For Nb5N6 (P6_3/mcm), the task is to find the biaxial strain in the (0001) plane at which the strain normal to the plane comes to 0.89 %, give or take 0.20 %. The runs were done with r2SCAN in VASP. Keep in mind that we can only run the calculations at -3, -1.5, +1.5 and +3 %, so the answer has to be one of those settings.

The first run, at -3 %, gives 1.79 %.

The current result is too high, and a crystal that is stretched in a plane usually gets thinner across it. Putting those two together, the next setting to try was -1.5 %. It gave 0.88 %.

That is close enough to 0.89 %, so no further runs were needed.

To hit 0.89 % exactly, interpolation between the runs suggests a setting near -1.52 %.